Calculations with r2SCAN in VASP 6.6.1 are used to find, among 13 crystals that contain tin, a crystal with a minimum direct gap of 2.150 eV, within 0.100 eV. The candidates are treated one at a time.

Earlier calculations provide the formation energy for every candidate. These values are collected below.

| candidate | structure | formation energy (eV/atom) |
|---|---|---|
| KSnP | P6_3mc | -0.450 |
| MnSnO3 | R-3 | -1.917 |
| ZrHf2SnO8 | P1 | -3.356 |
| Cs2Sn2BrCl5 | I4/mmm | -1.594 |
| ZnSi2SnO6 | C2/c | -2.378 |
| SrSn6N8 | Imm2 | 0.037 |
| MgCdSnS3 | P3m1 | -0.888 |
| Ca2ZrSnO6 | I4/m | -3.034 |
| In2Cd3SnO8 | Cm | -1.517 |
| Tl2SnBr6 | Fm-3m | -1.024 |
| ZnAg2SnS4 | Pmn2_1 | -0.493 |
| ZrSnO3 | cubic perovskite | -2.523 |
| SnSiO4 | Pmma | -2.142 |

Among crystals that contain tin, a higher formation energy has generally been found to accompany a smaller minimum direct gap in earlier results. The selection of candidates is guided accordingly. For MnSnO3, the first crystal considered, the minimum direct gap comes out as 1.021 eV. The result is below the target, which points to a crystal with a lower formation energy. For ZrSnO3, with a formation energy of -2.523 eV/atom, the value obtained is 2.103 eV. As this value is within the tolerance of the target, the search is concluded, and this crystal is the one sought.